Target: a volume per atom of 9.75 Å³ for TiN (rock salt), within 0.09 Å³. Setting varied: share of Ti replaced by Sc. Method: PBEsol in VASP 6.6.1. Keep in mind that the calculations are available at 0, 25, 50, 75 and 100 % and at no other settings.

We start at 100 %. This gives 11.18 Å³.

Starting from an extreme setting, the first result was too high. Settings on that side are exhausted by definition, so we move inward to 75 %. The result there is 10.63 Å³.

The last two runs suggest, by a straight line, a setting of about 35 %. At 25 %, the closest available, the result is 9.71 Å³.

That result is close enough to the target, and the search ends.